## Screening crystals of space group P4/mmm that contain oxygen for a chosen Fermi velocity

I searched 10 crystals of space group P4/mmm that contain oxygen for one with a Fermi velocity of 5.2 ×10⁵ m/s, allowing 0.2 ×10⁵ m/s either way. The Fermi velocity of each candidate came from a separate r2SCAN calculation in VASP.

The table below lists the volume per atom for each candidate, as known from earlier calculations.

```json
[
  {"candidate": "CdCoO2", "volume per atom (Å³)": 11.600},
  {"candidate": "SrCuO2", "volume per atom (Å³)": 13.236},
  {"candidate": "SrNiO2", "volume per atom (Å³)": 12.951},
  {"candidate": "AgAuO", "volume per atom (Å³)": 16.037},
  {"candidate": "CaCrO2", "volume per atom (Å³)": 12.105},
  {"candidate": "FePbO2", "volume per atom (Å³)": 14.085},
  {"candidate": "InPbO2", "volume per atom (Å³)": 16.426},
  {"candidate": "NaCaO2", "volume per atom (Å³)": 13.467},
  {"candidate": "InHgO", "volume per atom (Å³)": 19.419},
  {"candidate": "LiHgO", "volume per atom (Å³)": 13.352}
]
```

For crystals of space group P4/mmm that contain oxygen, earlier results suggest a trend: the volume per atom and the Fermi velocity tend to rise together, so those with a larger volume per atom mostly have a higher Fermi velocity. This guides which one to pick.

For the first run I took SrNiO2, and the result is 2.9 ×10⁵ m/s. Too low, so the next choice is a crystal whose volume per atom is larger. That is FePbO2, at 14.085 Å³, and it comes out at 3.3 ×10⁵ m/s. The value is too low. Going to a larger volume per atom leads to InPbO2 at 16.426 Å³, which gives 5.3 ×10⁵ m/s. This crystal is the answer, since its result is within the tolerance of the target.